# A search by density among crystals that contain selenium

We search 12 crystals that contain selenium for a density of 5.5 g/cm³, within 0.1 g/cm³. The calculations use PBEsol in GPAW 26.7.0. One candidate is done at a time. The table gives the mean atomic mass, known for all candidates.

| candidate | structure | mean atomic mass (u) |
|---|---|---|
| GaInCuAgSe4 | I-4 | 83.98 |
| Sn4Se3S | Imma | 92.98 |
| Cu2HgSiTe3Se | Cm | 102.19 |
| Ca4SeO3 | Pm-3m | 35.91 |
| Sc2Ti2Se7 | C2/m | 67.13 |
| Cd2SnTe2Se | P-3m1 | 112.95 |
| LiGaSe2 | I-42d | 58.65 |
| GeSnSeS3 | Ima2 | 61.08 |
| ZnSnSe2 | Pm | 85.51 |
| Sr4Te3Se | Pm-3m | 101.53 |
| ZnCu2SnSe3S | P1 | 72.52 |
| Ga2Ag2Te3Se | Fmm2 | 102.12 |

In crystals that contain selenium, the density is mostly higher where the mean atomic mass is higher. Earlier results show this, and we use it to choose.

First candidate: Ca4SeO3, giving 3.5 g/cm³.

The value falls short. The choice moves to a higher mean atomic mass: ZnCu2SnSe3S, at 72.52 u. It gives 5.5 g/cm³.

That is close enough to 5.5 g/cm³. This crystal is the answer.